## Step by step: choosing the strain along [001] under uniaxial stress for a wanted minimum direct gap in AlGa2SbAs2 (Cm)

For AlGa2SbAs2 (Cm), we looked for the strain along [001] under uniaxial stress at which the minimum direct gap was 0.90 eV, give or take 0.01 eV. We ran r2SCAN in GPAW at one setting after another. All structures had been relaxed with PBE before we ran the calculations described here. We could only run calculations at -2.25, -1.5, -0.75 and 0 %, so we limited the search to these settings.

Our first run was at 0 %. It gave 0.82 eV. We had started at one end of the range, and the result there was already too low. Because no setting lay further out on that side, the search could only continue in the other direction. The next run used -1.5 % and returned 0.90 eV. This was within the tolerance, so the search stopped here.